### Biaxial strain in the (001) plane as a control parameter for the band gap of B2PN (P-4m2)

For B2PN (P-4m2), the biaxial strain in the (001) plane required to bring the band gap to 1.37 eV, within 0.01 eV, was established by a series of r2SCAN calculations with GPAW 26.7.0. Only the settings -1.5, -1, -0.5 and 0 % could be sampled in the calculations.

A first run at 0 % gave 1.48 eV. The first run sat at the edge of the available settings and exceeded the target. The search therefore moved inward to -0.5 %, where the result was 1.46 eV. Since the previous change was insufficient though correct in direction, the next run was made further on, at -1 %, yielding 1.44 eV. The result moved toward the target without reaching it. A run at -1.5 %, further in the same direction, gave 1.37 eV. This result agrees with the target within the tolerance, so that no further runs were required.